Among 9 crystals of space group Fmmm, which has a minimum direct gap of 3.675 eV, within 0.100 eV? To find out, we calculated the minimum direct gap of one candidate at a time with PBEsol in GPAW 26.7.0.

From earlier calculations, the mean nearest-neighbour distance of each candidate is known. We list these values here.

| candidate | mean nearest-neighbour distance (Å) |
|---|---|
| Rb2Pt3S4 | 2.60 |
| GaTlTeSe | 2.72 |
| Rb2Ni3S4 | 2.45 |
| Rb2Pd3S4 | 2.60 |
| SnSiO4 | 1.72 |
| HfSiO4 | 1.73 |
| BaTeSe | 2.88 |
| SiGeO4 | 1.66 |
| Cs2PdPt2Se4 | 2.73 |

In earlier results for crystals of space group Fmmm, the mean nearest-neighbour distance and the minimum direct gap mostly move in opposite directions, so that a larger mean nearest-neighbour distance goes with a smaller minimum direct gap. We use this to pick candidates.

A first calculation for GaTlTeSe gives 0.183 eV.

The result falls short of the target, which points to a crystal with a smaller mean nearest-neighbour distance. For SiGeO4, with 1.66 Å, the value is 3.732 eV.

The search is complete: this is the crystal being looked for.